Among 11 crystals of space group R-3m, the aim is one with a mean nearest-neighbour distance of 2.05 Å, within 0.04 Å. Candidates are calculated one after another with MACE-MPA-0 in MACE.

The mean atomic mass of each candidate is already known and is listed below.

| candidate | mean atomic mass (u) |
|---|---|
| Rb3Au3Sb2 | 136.4 |
| LiInSe2 | 69.9 |
| Sn8Sb4BrCl3 | 101.4 |
| Hf2V2WC5 | 70.3 |
| Gd2C | 108.8 |
| AlAu | 112.0 |
| Mn3Cu2O5 | 37.2 |
| CoAg | 83.4 |
| Ni3Ag2 | 78.4 |
| Li3NbFe3O8 | 27.3 |
| NiO | 37.3 |

Among crystals of space group R-3m, a higher mean atomic mass has mostly gone with a larger mean nearest-neighbour distance in earlier results. That guided the choice here. First candidate: LiInSe2, giving 2.79 Å. Too high. I moved to a lower mean atomic mass with Li3NbFe3O8 (27.3 u), which gives 2.07 Å. That meets the target of 2.05 Å, and the search stops after two runs.